**Which of the crystals that contain gallium comes closest to the wanted band gap**

We want to find, among 12 crystals that contain gallium, one whose band gap is 1.5 eV to within 0.1 eV. Each candidate is calculated in turn with vdW-DF in SIESTA. The crystal structures used here had been relaxed beforehand with PBEsol. The following table lists the mean atomic mass of all candidates, which is already available.

| candidate | structure | mean atomic mass (u) |
|---|---|---|
| ScAl2Ga5O12 | R3 | 31.98 |
| GaInAsN | P3m1 | 68.37 |
| GaInSbP | Cm | 84.32 |
| Al3GaS6 | Cm | 34.30 |
| BaGaBH2O3 | P6_3/m | 33.48 |
| ScAlGaN3 | I4mm | 30.61 |
| AlGa5SbAs5 | P3m1 | 72.66 |
| LaAl2Ga5O12 | R3 | 36.67 |
| Al2Ga3InP6 | R3 | 46.98 |
| AlGa3In2SbAs5 | Cm | 80.18 |
| NbCr2Ga | Ama2 | 66.66 |
| YAl2Ga5O12 | R3 | 34.17 |

For crystals that contain gallium, earlier results suggest that the mean atomic mass and the band gap mostly move in opposite directions, so those with a higher mean atomic mass tend to have a smaller band gap. This guides the choice. The search begins with ScAl2Ga5O12, at 3.6 eV. That is too high, so a crystal with a higher mean atomic mass is next: NbCr2Ga, whose mean atomic mass is 66.66 u. It gives 0.0 eV. The linear estimate from the last two results is a mean atomic mass of about 52.21 u, so we take Al2Ga3InP6, whose mean atomic mass of 46.98 u is nearest among those left. It gives 1.5 eV. Since the result agrees with the target value, 1.5 eV, within the tolerance, this is the crystal we wanted.